Finding the biaxial strain in the (110) plane that gives ScS (rock salt) a target mean nearest-neighbour distance

This page tracks a search for the biaxial strain in the (110) plane that brings the mean nearest-neighbour distance of ScS (rock salt) to 2.5351 Å within 0.0020 Å, with each run done in UPET 0.3.1 at the PET-OMAD-S level. Runs are only possible at the following settings: -1.5, -0.75, 0, +0.75 and +1.5 %.

At -0.75 %, the first calculation yields 2.5532 Å. Our current value is too high. Physics points the way here: stretching a crystal usually moves its atoms apart. Following that, we moved to -1.5 % and obtained 2.5339 Å. With that, the result sits within the tolerance of the target, and the search closes after two runs.